The question is at which pressure the density of Pt8Bi2Te (P4/mmm) reaches 17.73 g/cm³, within 0.03 g/cm³. Calculations with PET-OMAD-S in UPET 0.3.1 answer it. Only the settings 0, 1.5, 3 and 4.5 GPa are available for runs.

Run 1: 0 GPa. Result: 17.49 g/cm³.

Status: the value is too low. Known relation: pressure raises the density. Next setting: 3 GPa. Result: 17.83 g/cm³.

A straight line through the last two runs reaches the target at about 2.1 GPa. The nearest available setting is 1.5 GPa. It gives 17.66 g/cm³.

The search ends without a match. The target, 17.73 g/cm³, falls between the results for 1.5 GPa and 3 GPa. These two settings are adjacent. Neither lies within the tolerance. The best result is 17.66 g/cm³, obtained with 1.5 GPa. Interpolating linearly gives about 2.1 GPa.

The table that follows records each run of the procedure above in its order of execution.

```
pressure (GPa)  density (g/cm³)
0                         17.49
3                         17.83
1.5                       17.66
```